The density of NiCu (WC type) is to reach 9.29 g/cm³, within 0.02 g/cm³, by choice of the pressure. Runs use PBE in VASP. Runs are possible only at the following settings: 0, 2.5, 5 and 7.5 GPa.

At 0 GPa the result is 8.93 g/cm³. The current value is too low. It is known that pressure raises the density. The next setting is therefore 5 GPa, giving 9.19 g/cm³. By a straight line through the last two runs, the target lies near 6.9 GPa. At 7.5 GPa, the nearest available setting, the result is 9.30 g/cm³. This meets the target within the tolerance. The search ends after three runs.